# Which of the crystals of space group R3 has the wanted elastic constant C13

This page tracks a search among 14 crystals of space group R3. The goal is an elastic constant C13 of 43 GPa, give or take 4 GPa. Candidates are calculated one by one with PET-OMat-S in UPET 0.3.1.

The table below shows the volume per atom for each candidate. These values come from earlier calculations.

| candidate | volume per atom (Å³) |
|---|---|
| InFeBi2O6 | 13.92 |
| Li2TaPO6 | 9.09 |
| Li2TaAsO6 | 9.85 |
| TiCuSn2O6 | 12.66 |
| ScAlFe2O6 | 10.44 |
| AlGa5Sb3As3 | 26.97 |
| V3Al3As8 | 25.36 |
| FeCuSn2O6 | 11.95 |
| Si6Ge7Sn | 22.87 |
| YV3O6 | 11.54 |
| Li2TaSbO6 | 10.74 |
| CrAg6SiO8 | 15.33 |
| Ti3Nb3SnSb | 18.39 |
| VAl2BiO6 | 10.62 |

In earlier results for crystals of space group R3, candidates whose volume per atom is larger mostly have an elastic constant C13 that is lower. We rely on this when choosing.

The first candidate is Li2TaPO6. Its elastic constant C13 comes out as 119 GPa.

Above target. The next choice is Ti3Nb3SnSb, with a larger volume per atom of 18.39 Å³. Its result is 112 GPa.

Too high. We move to a larger volume per atom and try AlGa5Sb3As3 (26.97 Å³). The result is 20 GPa.

Drawing a straight line through the last two results gives a volume per atom of about 24.82 Å³. We pick V3Al3As8, whose volume per atom of 25.36 Å³ is closest. It gives 41 GPa.

This crystal matches the target within the tolerance. The search is done.